### Locating a target strain normal to the plane for SiGe2Sn (C2/m) by scanning the biaxial strain in the (001) plane

This work finds, by PBE calculations with Quantum ESPRESSO 7.5, the biaxial strain in the (001) plane for which the strain normal to the plane of SiGe2Sn (C2/m) equals -0.6 % to within 0.1 %. Within this study, simulations are restricted to -2, -1, +1 and +2 %.

Initially, at +2 %, the value is -1.2 %. Because a crystal that is stretched in a plane usually gets thinner across it, a result that is too low points to -1 % as the next setting. This run gives 0.6 %.

Following a straight line through the latest pair of runs points to roughly +1.0 %. The calculation at +1 % returns -0.6 %. This value is within the tolerance, and the search stops here after three runs.

In order of execution, the calculations discussed above are as follows.

```
strain (%)  normal strain (%)
2                        -1.2
-1                        0.6
1                        -0.6
```